For Ni2PdPtGe4 (Pm), the share of Ge replaced by Si giving a mean nearest-neighbour distance of 2.421 Å within 0.004 Å is searched for, using MACE-MPA-0 as implemented in MACE 0.3.16. The settings considered here are restricted to 0, 25, 50, 75 and 100 %.

The search is begun at 25 %, where 2.398 Å is found. The result falls short of the target. A second run, at 0 %, is needed to establish the direction, and it gives 2.421 Å. The result is therefore sufficiently close to the target of 2.421 Å, and no further runs were needed.